Let's search 12 crystals of space group Pmm2 for one whose transverse speed of sound comes to 3.26 km/s, within 0.07 km/s, calculating one candidate at a time with PET-OMat-S in UPET. Earlier calculations have the mean nearest-neighbour distance for all the candidates, listed below.

```
candidate	mean nearest-neighbour distance (Å)
NiCuSnBi	2.59
ScHf2V	2.98
MgGaB2C2	1.87
Ti3WSi4	2.62
Fe2Ni4PtIr	2.52
Ag5AuSn2	2.96
AlGaIn2As3P	2.50
In8Sb3As5	2.72
Co7Ni	2.47
NiCuAgSn	2.68
Ru5Mo3	2.69
NiCuIrRu	2.56
```

Here is what guides the choice: among crystals of space group Pmm2, a larger mean nearest-neighbour distance mostly goes with a lower transverse speed of sound, going by earlier results.

The first candidate is NiCuAgSn, and it gives 1.54 km/s.

Below the target. Next is MgGaB2C2, whose mean nearest-neighbour distance is smaller at 1.87 Å, giving 4.01 km/s.

That is too high, so a crystal with a larger mean nearest-neighbour distance comes next: Co7Ni, with a mean nearest-neighbour distance of 2.47 Å. It gives 3.24 km/s.

Here we have it: this crystal is the one we wanted.